We look for the shear strain between [010] and [001] at which HfGe2 (Cmcm) has a mean nearest-neighbour distance of 2.671 Å, within 0.002 Å. The runs use SevenNet-0 in SevenNet. The set of settings for which results can be obtained is limited to 0, +1.5, +3 and +4.5 %.

The first run, at 0 %, gives 2.700 Å.

The first run used a setting at one end of the range, and its value was too high. Only settings on one side remain, so the next run uses +3 %. It gives 2.671 Å. This meets the target 2.671 Å within the tolerance. The search ends, having taken two runs.